Finding a crystal with a given median optical transition energy among crystals of three elements

Goal: among 13 crystals of three elements, a crystal with a median optical transition energy of 5.22 eV (within 0.30 eV). Each candidate was run singly with mBJ in VASP. The crystal structures had been relaxed with HSE06 before these calculations. The table below records the band gap of the candidates, taken from earlier calculations.

| candidate | structure | band gap (eV) |
|---|---|---|
| Mg3ZnSe4 | P-43m | 3.5 |
| Mg3BN3 | P4/mmm | 1.3 |
| SrSnO3 | I4/mcm | 3.5 |
| TiSnO3 | P4mm | 1.6 |
| TiGeO3 | cubic perovskite | 2.6 |
| SiGeO4 | I-4 | 7.8 |
| PbTiO3 | P4mm | 2.6 |
| HfGeO3 | cubic perovskite | 2.4 |
| BeGeP2 | I-42d | 1.7 |
| LaInO3 | cubic perovskite | 1.8 |
| MgGeP2 | I-42d | 2.3 |
| Mg5ZnO6 | P-6m2 | 4.6 |
| LaAlO3 | cubic perovskite | 4.2 |

Earlier results for crystals of three elements showed that those with a larger band gap mostly had a higher median optical transition energy. This guided the choice of candidates.

Started with SiGeO4, which gave 15.70 eV. Result too high. Moved to a smaller band gap with MgGeP2 (2.3 eV): 5.14 eV. That matched the target of 5.22 eV within the tolerance, and the search among crystals stopped here.